# A target shear modulus among crystals that contain nitrogen

Among 11 crystals that contain nitrogen, which one has a shear modulus of 142.39 GPa? The tolerance is 5.00 GPa. Candidates are calculated one after another with PBEsol in VASP. For each candidate, the formation energy is already available from earlier calculations. These values are collected in the following table.

| candidate | structure | formation energy (eV/atom) |
|---|---|---|
| ScAl2InN4 | P4mm | -1.04 |
| ScAl2InN4 | P2/m | -1.07 |
| TiMoN2 | P4/mmm | -1.13 |
| Sc2AlIn3N6 | C2/m | -0.76 |
| ScAl2GaN4 | P4mm | -1.19 |
| Al2Ga3InN6 | R3 | -0.80 |
| YInN2 | P-4m2 | -0.77 |
| MgGeN2 | R3m | -0.49 |
| Hf2NbC2N | P3m1 | -1.19 |
| Al3As2N | Cmc2_1 | -0.67 |
| GaAl3N4 | Pm | -1.29 |

For crystals that contain nitrogen, earlier results link the formation energy and the shear modulus. Where the formation energy is higher, the shear modulus is mostly lower. This guides the selection.

We start with Al2Ga3InN6. The calculation gives 99.08 GPa.

The value is below the target. The next candidate needs a lower formation energy. ScAl2InN4 (P4mm) has -1.04 eV/atom and gives 140.84 GPa.

This crystal fulfils the target of 142.39 GPa. The search is complete.